## Which biaxial strain in the (001) plane brings In2Ag2Te3Se (C2) to the wanted in-plane stress?

We calculate the in-plane stress of In2Ag2Te3Se (C2) with PET-MAD-S 1.6+D3(BJ) in UPET at several values of the biaxial strain in the (001) plane, and stop when it reaches 0.514 GPa within 0.100 GPa. We restrict the search to -2.4, -1.2, +1.2 and +2.4 %, since the setup allows runs at these settings only.

The first run, at −1.2 %, gives −0.514 GPa. The current value is too low, and more stretching needs more tensile stress. The next run therefore uses +1.2 % and returns 0.541 GPa. That meets the tolerance, and the search for 0.514 GPa ends here.